Suppose we need ZnBeS2 (P3m1) with a minimum direct gap of 3.72 eV, within 0.02 eV. Which strain along [0001] under uniaxial stress achieves this? Calculations with rSCAN in GPAW will tell. Calculations are available only at the following settings: -2, -1, 0, +1 and +2 %.

Starting at 0 %, the calculation yields 3.82 eV.

This is too high. With one point we cannot tell which way to go, so a second run is made at -2 %. It gives 3.97 eV.

Drawing a straight line through the last two points gives an estimate of about +1.3 %. We run the nearest setting, +1 %, and get 3.72 eV.

Since this result is within the tolerance of the target, no further run is needed.

Each run described so far appears in the following table, in order of execution.

```
strain (%)  minimum direct gap (eV)
0                              3.82
-2                             3.97
1                              3.72
```